### Search over pressure for a target lattice parameter a in Li3P (P6_3/mmc)

Our aim was to locate the pressure at which Li3P (P6_3/mmc) has a lattice parameter a of 4.022 Å, allowing a deviation of 0.010 Å, and we did this through a series of PBEsol calculations in GPAW. Only the settings 0, 3, 6, 9 and 12 GPa were available for runs, and no values between them have been computed.

The search opened with a run at 0 GPa, which gave 4.229 Å.

The value obtained so far was too high, and since pressure usually shortens the lattice parameters, the search moved to 6 GPa, which gave 4.074 Å.

From a linear estimate based on the last two runs we expected the target at about 8.0 GPa, so we ran at 9 GPa, the closest setting available, and obtained 4.017 Å.

The result matches the target of 4.022 Å within the tolerance, and with three runs made the search was finished.